Search over strain along [100] under uniaxial stress for a chosen minimum direct gap of YScIn2N4 (Pmm2)

This search looks for the strain along [100] under uniaxial stress that brings the minimum direct gap of YScIn2N4 (Pmm2) to 2.32 eV, to within 0.01 eV, using mBJ calculations in VASP. A prior relaxation with PBE provided the crystal structures for these calculations. The set of permitted settings is limited to -0.8, 0, +0.8 and +1.6 %.

The search starts at 0 %, where the result is 2.38 eV. This is too high, and one run does not show which way to go. A second run at +0.8 % gives 2.32 eV. That lies within the tolerance, which ends the search.